## Target transverse speed of sound within a set of crystals of four elements

Which of 14 crystals of four elements has a transverse speed of sound of 1.6 km/s, within 0.1 km/s? We calculate the transverse speed of sound for one candidate at a time, with r2SCAN in GPAW.

The candidates and their known mean atomic masses are listed below.

<table>
<tr><th>candidate</th><th>mean atomic mass (u)</th></tr>
<tr><td>ZnCdHgS3 (P3m1)</td><td>79</td></tr>
<tr><td>GaInAg2S4 (I-42m)</td><td>66</td></tr>
<tr><td>LiLuRhSb (F-43m)</td><td>102</td></tr>
<tr><td>Zn2AlAgS4 (I-42m)</td><td>49</td></tr>
<tr><td>NbAg3Te3Se (R3m)</td><td>110</td></tr>
<tr><td>ZnCdHgSe3 (P3m1)</td><td>103</td></tr>
<tr><td>Al3CuAs2Te2 (P-4m2)</td><td>69</td></tr>
<tr><td>ZnCdHgTe3 (P3m1)</td><td>127</td></tr>
<tr><td>ZnAlSbSe (R3m)</td><td>73</td></tr>
<tr><td>NaAl2AgSe4 (I-4)</td><td>63</td></tr>
<tr><td>ZnSiAsP (I2_12_12_1)</td><td>50</td></tr>
<tr><td>Al4Bi2SbAs (P-42m)</td><td>90</td></tr>
<tr><td>ZnIn2Se2S2 (Cmm2)</td><td>74</td></tr>
<tr><td>Ga2InSb2P (I-4m2)</td><td>88</td></tr>
</table>

In earlier results for crystals of four elements, the transverse speed of sound is mostly lower where the mean atomic mass is higher. This is used to pick candidates.

1. The first candidate is Al3CuAs2Te2, with a transverse speed of sound of 2.7 km/s.
2. The result is above the target, so the next candidate has a higher mean atomic mass. NbAg3Te3Se, at 110 u, gives 1.4 km/s.
3. Linear estimate from the last two results: mean atomic mass about 104 u. Nearest remaining: ZnCdHgSe3, with 103 u, giving 1.7 km/s.

With the target, 1.6 km/s, met, this is the crystal sought. The search ends after three runs.